## Locating the pressure at which KH (rock salt) reached the desired longitudinal speed of sound

Calculations with LDA in VASP were made to find at which pressure the longitudinal speed of sound of KH (rock salt) would come to 4.901 km/s, with a tolerance of 0.040 km/s. No settings other than 0, 1.5, 3 and 6 GPa could be used for the runs.

The search began at 0 GPa, where the value came out at 4.598 km/s. The opening run sat at the limit of the available settings and fell short of the target. With every remaining setting lying on one side, 3 GPa followed and gave 5.074 km/s. A straight line through the two most recent runs met the target at roughly 1.9 GPa. Since 1.5 GPa was the nearest available setting, it was taken next. It gave 4.875 km/s. With this value inside the tolerance, the search was complete after three runs.